The task: find, among 9 crystals that contain antimony, a crystal whose elastic constant C33 equals 45.7 GPa to within 4.0 GPa. PET-MAD-S 1.6+D3(BJ) calculations in UPET 0.3.1 handle one candidate at a time.

The table below lists the mean nearest-neighbour distance for each candidate, taken from earlier calculations.

```
candidate	mean nearest-neighbour distance (Å)
NaHgSb (P6_3/mmc)	3.0055
AlGa2Sb3 (P3m1)	2.6462
Ga5SbAs4 (R3m)	2.4561
B6Sb (R-3m)	1.8018
InSbTeSe2 (R3m)	2.8124
Ga2InSbAs2 (P3m1)	2.5309
AlInSbAs (P3m1)	2.5462
AlGa3Sb3As (R3m)	2.5656
BiSbTeSe2 (R3m)	2.8957
```

Among crystals that contain antimony, a larger mean nearest-neighbour distance mostly goes with a lower elastic constant C33, according to earlier results. This guides our choice of candidates. Ga2InSbAs2 comes first. Its elastic constant C33 is 120.2 GPa. The value lies above the target, so the next candidate has a larger mean nearest-neighbour distance: InSbTeSe2 at 2.8124 Å, giving 45.3 GPa. That matches the target 45.7 GPa within the tolerance, and the search stops at this crystal after two runs.